**Elastic constant C44 as a selection criterion for crystals with the zinc-blende structure**

Calculations with WC in SIESTA 5.4.2 are carried out on 10 crystals with the zinc-blende structure, one at a time, to find one with an elastic constant C44 of 28.1 GPa, within 5.0 GPa.

The following table gives the mean nearest-neighbour distance of each candidate, taken from previous calculations.

```
candidate	mean nearest-neighbour distance (Å)
AgI	2.7942
MgO	1.9943
BAs	2.0835
AlAs	2.4731
InN	2.1772
BeO	1.6512
ZnTe	2.6545
CuI	2.5756
InP	2.5619
InSb	2.8389
```

The selection of candidates is guided by earlier results for crystals with the zinc-blende structure, in which a larger mean nearest-neighbour distance mostly goes with a lower elastic constant C44.

BAs is taken as the first candidate. The calculated elastic constant C44 is 136.5 GPa. Since the result exceeds the target, the next candidate should have a larger mean nearest-neighbour distance. ZnTe, at 2.6545 Å, is selected and yields 30.4 GPa. This crystal meets the criterion, and no further candidates need to be examined.